Question: at which biaxial strain in the (0001) plane does the minimum direct gap of CsGeCl3 (R3m) reach 2.706 eV, within 0.008 eV? Answered by calculations with HSE06@PBE in GPAW. All structures were first relaxed with PBE. Restriction: the setting is limited to -1.5, -0.75, 0, +0.75 and +1.5 %.

At 0 %, the first run gives 2.779 eV. Since the value is too high and one run cannot show the direction, the next run is at +0.75 %. It gives 2.842 eV. Estimate (straight line, last two runs): -0.87 %. Available setting closest to it: -0.75 %, with 2.722 eV. Right direction, too short. Next run at -1.5 %: 2.683 eV. Between -1.5 % and -0.75 % there is no further setting, and the target of 2.706 eV lies between their results. Neither result is within the tolerance. The best available is -0.75 %, which gives 2.722 eV. Interpolating linearly gives an estimate of about -1.06 % for the target.

Summary of runs in the sequence carried out:

| strain (%) | minimum direct gap (eV) |
|---|---|
| 0 | 2.779 |
| 0.75 | 2.842 |
| -0.75 | 2.722 |
| -1.5 | 2.683 |